## Targeting a prescribed mean nearest-neighbour distance of Hg3Te2Se (I-4m2) via the shear strain between [100] and [001]

We determine the shear strain between [100] and [001] at which the mean nearest-neighbour distance of Hg3Te2Se (I-4m2) reaches 2.7204 Å within 0.0005 Å, using Stillinger-Weber calculations in LAMMPS. Calculations are available only at the following settings: 0, +1.2, +2.4 and +3.6 %.

At 0 %, the initial calculation yields 2.7232 Å. With the first result, obtained at the end of the range, exceeding the target, the remaining candidates all lie on one side. +1.2 % follows and yields 2.7202 Å. With this result inside the tolerance, the search concludes after two runs.